# Si11Ge (Cm): biaxial strain in the (001) plane required for a target mean nearest-neighbour distance

For Si11Ge (Cm), the aim is a mean nearest-neighbour distance of 2.330 Å, within 0.002 Å, by adjusting the biaxial strain in the (001) plane. Each run is calculated with PBEsol in GPAW. No settings other than -2.4, -1.6, -0.8 and 0 % were accessible to the calculations.

Starting at 0 %, the result is 2.354 Å. The value so far is too high. Since stretching a crystal usually moves its atoms apart, the next setting is -0.8 %, which gives 2.345 Å.

A straight line through the last two runs reaches the target at about -2.13 %. The nearest available setting, -2.4 %, gives 2.327 Å. The results at -2.4 % and -0.8 % bracket the target. A run at -1.6 %, between the two, gives 2.336 Å. Neither -2.4 % nor -1.6 %, adjacent among the available settings, gives a result within the tolerance, although the target of 2.330 Å lies between them. The better of the two is -2.4 %, with 2.327 Å. A straight line through both results meets the target at roughly -2.13 %.